The task is to find, among 10 crystals of space group P6/mmm, a crystal whose density is 6.80 g/cm³ within 0.10 g/cm³. Each candidate is calculated in turn with MACE-MPA-0, using MACE 0.3.16. The mean atomic mass of each candidate is already known and is given in the table below.

```
candidate   mean atomic mass (u)
CaZrIr6Si4                 116.4
NbCo6Si6                    47.3
LaDyRu6B4                   79.3
GaRu2                       90.6
YZn5                        69.3
ErZn5                       82.4
SrGe2                       77.6
FeSn                        87.3
LaPd5                      111.8
LaYRu6Sn4                  109.1
```

Previous results for crystals of space group P6/mmm suggest that a higher mean atomic mass generally accompanies a higher density. The choice of candidate is guided by this.

We begin with GaRu2, and its density is found to be 10.35 g/cm³. To bring the value down, we move to NbCo6Si6, whose mean atomic mass of 47.3 u is lower. Its result is 6.68 g/cm³. That is too low, so we turn to a crystal with a higher mean atomic mass: YZn5, whose mean atomic mass is 69.3 u. It gives 6.78 g/cm³. That matches the target of 6.80 g/cm³, so this crystal is the one sought.